Task: find which of 15 films that contain tungsten has a density of states near the Fermi level of 0.713 states/eV per atom, within 0.030 states/eV per atom. Density of states near the Fermi level calculated one candidate at a time with PBEsol in Quantum ESPRESSO.

Mean nearest-neighbour distance for each candidate, from earlier calculations:

```
candidate      crystal structure                   film  mean nearest-neighbour distance (Å)
WN(11-20)                WC type                 14.2 Å                               2.1424
TiCu2AgW(110)               I4mm                  7.7 Å                               2.5784
Nb2Al3W3(100)                  –  8 Å, W at the surface                               2.6905
WP(001)                     Pnma                  9.3 Å                               2.4366
WMo6(11-20)                  R-3                  5.9 Å                               2.5840
W3Mo2(001)                  C2/m                  5.0 Å                               2.5835
WMo(010)                    Cmme                  4.4 Å                               2.5621
W2MoN3(11-20)              P-6m2                  5.7 Å                               2.0778
W2Mo(10-10)            CdI2 type                  7.7 Å                               2.5748
TaWO4(100)                  Cmmm                 14.0 Å                               1.9728
W5Mo2(110)                  C2/m                 12.9 Å                               2.6408
WSi2(001)                 I4/mmm                 15.6 Å                               2.5659
TiW(100)                    Cmmm                  9.4 Å                               2.6458
VWMoSi6(100)                Fmm2                  9.0 Å                               2.5209
ZrWN2(11-20)               P-6m2                  5.5 Å                               2.0970
```

For films that contain tungsten, earlier results give a trend: where the mean nearest-neighbour distance is larger, the density of states near the Fermi level is mostly higher. The choice of candidates follows this.

Run 1, TaWO4(100): density of states near the Fermi level 0.461 states/eV per atom.

Below target, so larger mean nearest-neighbour distance next: WN(11-20), mean nearest-neighbour distance 2.1424 Å, gives 0.494 states/eV per atom.

This is too low, so the next candidate has a larger mean nearest-neighbour distance: VWMoSi6(100), with 2.5209 Å. It gives 0.701 states/eV per atom.

Accepted as the crystal looked for. Total: three runs.